This section reports on a search for the strain along [11-20] under uniaxial stress at which Fe (hcp) attains a density of 9.308 g/cm³, with a tolerance of 0.010 g/cm³. All runs use PET-OMAD-S in UPET. Runs are possible at -1.5, 0, +1.5 and +3 % and at no other settings.

The initial run was made at 0 % and produced 9.450 g/cm³.

Because stretching a crystal usually lowers its density, a value that is too high indicates which side of the range to pursue. The run at +3 % was chosen on that basis and yields 9.304 g/cm³. The search is therefore complete: +3 % gives 9.304 g/cm³, which meets the target.